## Screening crystals of space group Pc for a given bulk modulus

To find which of 12 crystals of space group Pc has a bulk modulus of 182.40 GPa within 7.00 GPa, I calculated the candidates one by one with PBEsol in VASP. Earlier calculations provide the volume per atom for each candidate, as listed in the following table.

```json
[
  {"candidate": "ZrGeO4", "volume per atom (Å³)": 10.5},
  {"candidate": "Zn2GeSnN4", "volume per atom (Å³)": 12.4},
  {"candidate": "MgAs3P", "volume per atom (Å³)": 22.1},
  {"candidate": "HfWN2O2", "volume per atom (Å³)": 10.7},
  {"candidate": "TaSbO4", "volume per atom (Å³)": 13.1},
  {"candidate": "TaNbP2", "volume per atom (Å³)": 15.5},
  {"candidate": "TaNbN2", "volume per atom (Å³)": 10.7},
  {"candidate": "Ru2SnSeS2", "volume per atom (Å³)": 17.4},
  {"candidate": "LuTaO4", "volume per atom (Å³)": 12.0},
  {"candidate": "ScTaO4", "volume per atom (Å³)": 10.8},
  {"candidate": "TaNbSb2", "volume per atom (Å³)": 20.7},
  {"candidate": "Ta2AsP", "volume per atom (Å³)": 16.3}
]
```

In earlier results for crystals of space group Pc, the ones whose volume per atom is larger mostly have a bulk modulus that is lower. This trend, which I apply only within crystals of space group Pc, guided the choice. Starting with LuTaO4, I obtain 160.98 GPa. Since the result falls short of the target, the next candidate has a smaller volume per atom. I took ScTaO4 (10.8 Å³) and obtained 181.40 GPa. The search therefore ends here, with this crystal as the one sought.